For MgZn4O5 (I-4m2), the pressure is sought that gives a mean nearest-neighbour distance of 1.950 Å, with a tolerance of 0.002 Å. All runs use PBEsol in VASP. The available settings are limited to 0, 2.5, 5 and 7.5 GPa, and each run uses one of these.

Starting at 0 GPa, the calculation yields 1.972 Å.

At this stage the result is too high, and pressure usually brings the atoms closer together. Setting 5 GPa is therefore run next. It gives 1.951 Å. The value is within the tolerance, which ends the search after two runs.